### Data for Cd2SeS (Pm): volume per atom against strain along [100] under uniaxial stress

For Cd2SeS (Pm), the strain along [100] under uniaxial stress is to be found at which the volume per atom equals 26.02 Å³ to within 0.01 Å³. The question is answered by calculations with Stillinger-Weber, using LAMMPS 22 Jul 2025. No settings other than -1.5, -1, -0.5 and 0 % were considered in the calculations.

The first run, at 0 %, gives 26.23 Å³. The next run used −0.5 %, which gave 26.16 Å³. This setting was chosen on the side indicated by physics, since stretching a crystal usually gives it more volume and the preceding value was too high.

The target is estimated at about −1.50 % by a straight line through the two latest runs. The nearest setting that can be used is −1.5 %, and it gives 26.02 Å³. The deviation from the target is within the tolerance. The search was therefore closed.